We have 9 films with (111) faces, and we want the one whose density of states near the Fermi level comes to 0.517 states/eV per atom, give or take 0.050 states/eV per atom. Each candidate gets its own PBEsol calculation in SIESTA.

Here is the mean nearest-neighbour distance for each candidate, known from earlier calculations:

```
candidate    crystal structure                     film  mean nearest-neighbour distance (Å)
Ni(111)                    fcc                   14.0 Å                                 2.43
In2Au(111)        antifluorite                    7.5 Å                                 2.85
Pd(111)                      –  11 Å, Pd at the surface                                 2.73
NiRu2(111)                   –  13 Å, Ni at the surface                                 2.55
PdSe2(111)                Pa-3                    7.2 Å                                 2.52
PdRu2(111)                   –  13 Å, Pd at the surface                                 2.61
Au2Pd3(111)                  –  11 Å, Au at the surface                                 2.74
Au(111)                    fcc                    9.5 Å                                 2.89
LiCd(111)                Fd-3m                   15.3 Å                                 2.81
```

Among films with (111) faces, earlier results show that a larger mean nearest-neighbour distance mostly comes with a lower density of states near the Fermi level. This guides which candidate we try next. Starting with Au(111), the density of states near the Fermi level is 0.302 states/eV per atom. As the result falls short of the target, LiCd(111), with a smaller mean nearest-neighbour distance of 2.81 Å, is calculated next and gives 0.456 states/eV per atom. The linear estimate from the last two results is a mean nearest-neighbour distance of about 2.78 Å. We take Au2Pd3(111) (2.74 Å), the closest one left, and get 1.219 states/eV per atom. Here is where the search stops. The rule that guided us, together with everything computed so far, puts the mean nearest-neighbour distance we need somewhere between 2.74 Å and 2.81 Å, and none of the remaining candidates lies in that range. The nearest result came from LiCd(111), with 0.456 states/eV per atom, compared with the target of 0.517 states/eV per atom.